The question here is which biaxial strain in the (0001) plane gives TaAs (WC type) a volume per atom of 16.7 Å³, to within 0.1 Å³. Calculations with rSCAN, run in GPAW 26.7.0, are used to answer it. We can perform runs at -3, -1.5, 0, +1.5 and +3 %, but at no other settings.

Run 1 is made at 0 %. It gives 17.3 Å³.

The value so far is too high. Since stretching a crystal usually gives it more volume, the next run moves to −1.5 %, which gives 17.0 Å³.

A linear estimate from the last two points puts the target near −3.0 %, so the run is made at −3 %, the closest setting available, and gives 16.7 Å³.

This value satisfies the tolerance, so the protocol stops at this point.